Which of 14 crystals that contain nitrogen has a Young's modulus of 334.53 GPa, within 20.00 GPa? We calculate the Young's modulus for one candidate at a time, with PET-OMat-S in UPET. Here is the formation energy of each candidate, as found in earlier calculations.

| candidate | formation energy (eV/atom) |
|---|---|
| Zr2HfCN2 (C2/m) | -1.57 |
| ZrTi3CrN5 (Cm) | -1.47 |
| GaIn5N6 (Pm) | -0.03 |
| Ti2MoN3 (Immm) | -1.26 |
| GaCd3N (Pm-3m) | 0.45 |
| Hf2RuWN4 (Pmmm) | -0.73 |
| Hf2TiCN2 (P3m1) | -1.54 |
| Hf2PN (R-3m) | -1.40 |
| ScIn5N6 (P31m) | -0.25 |
| NbCrMo2N4 (P2/m) | -0.58 |
| Zr5SnN8 (F-43m) | -1.31 |
| TaNb2CN2 (P3m1) | -0.89 |
| Al2GaAs2N (P3m1) | -0.28 |
| TiTaN (P3m1) | -1.16 |

In earlier results for crystals that contain nitrogen, the Young's modulus mostly falls as the formation energy rises, so a higher formation energy points to a lower Young's modulus. This guides our choice. Starting with Ti2MoN3, we get a Young's modulus of 293.00 GPa. This lies below the target. A crystal with a lower formation energy comes next, namely Hf2PN (-1.40 eV/atom), and the result is 276.20 GPa. The result for Hf2PN moved away from the target, against the rule of thumb, so formation energy is not all that counts. We continue the search. Since the value is too low, the next candidate has a lower formation energy: Hf2TiCN2 with -1.54 eV/atom, giving 394.74 GPa. From the last two results, a linear estimate gives a formation energy of about -1.47 eV/atom. We take ZrTi3CrN5, the nearest remaining crystal at -1.47 eV/atom, and get 348.33 GPa. This crystal meets the target within the tolerance, and the search ends after four runs.